Calculations with LDA in SIESTA, made one candidate at a time, are used to find which of 10 films with (001) faces reaches an electron affinity of 1.371 eV, within 0.200 eV. Previous calculations supply the band gap of all the candidates, gathered in the table below.

| candidate | crystal structure | film | band gap (eV) |
|---|---|---|---|
| NaCl(001) | rock salt | 11.2 Å | 5.259 |
| HfO2(001) | – | 8 Å, Hf at the surface | 3.163 |
| TaNO(001) | P2_1/c | 7.6 Å | 1.728 |
| Ba2Ca3Cl10(001) | – | 10 Å, Ba at the surface | 4.627 |
| NbInO4(001) | P2/c | 5.1 Å | 2.399 |
| SrF2(001) | Pnma | 7.4 Å | 6.978 |
| HfSO(001) | P2_13 | 5.6 Å | 2.499 |
| Hf3Si2O10(001) | – | 8 Å, Si at the surface | 3.212 |
| MgGeO3(001) | Pnma | 7.4 Å | 1.669 |
| Mg2ZnCdO4(001) | – | 12 Å, Cd at the surface | 0.644 |

The choice is guided by what earlier results show for films with (001) faces: those with a larger band gap mostly have a smaller electron affinity.

We start with SrF2(001), which gives 0.371 eV. To bring the value up, the next choice has a smaller band gap: NaCl(001), at 5.259 eV, giving 1.371 eV. This is the crystal being sought, so the search ends here.